Finding the share of B replaced by Al that gives BN (wurtzite) a desired lattice parameter c

To find out which share of B replaced by Al gives BN (wurtzite) a lattice parameter c of 4.1915 Å, within 0.0400 Å, we carry out a series of PET-MAD-S 1.6+D3(BJ) calculations in UPET 0.3.1. Calculations are available only at the following settings: 0, 25, 50, 75 and 100 %.

Starting at 25 %, the result is 4.4396 Å. This is too high, and from one run alone we cannot tell which way to go. A second run at 75 % gives 4.7858 Å. That moved away from the target. The next run is therefore on the other side, at 0 %, and gives 4.1993 Å. Since this agrees with 4.1915 Å within the tolerance, the search is complete after three runs.